# Finding the biaxial strain in the (001) plane that gives Y2O3 (Ia-3) its wanted volume per atom

The task: find the biaxial strain in the (001) plane that gives Y2O3 (Ia-3) a volume per atom of 14.27 Å³, within 0.03 Å³. We use PET-OMAD-S in UPET. The available runs use -3, -2, -1 and 0 %, and nothing lies in between.

The first run, at 0 %, gives 14.64 Å³. At this point the value is too high. The next run uses −2 %, because stretching a crystal usually gives it more volume, and it gives 14.34 Å³. Still not far enough, so the search moves further to −3 %, which gives 14.18 Å³. The target of 14.27 Å³ lies between the results for −3 % and −2 %, two neighbouring settings, but neither result falls within the tolerance. The closest is −2 %, with 14.34 Å³. A straight line between the two results reaches the target at about −2.4 %.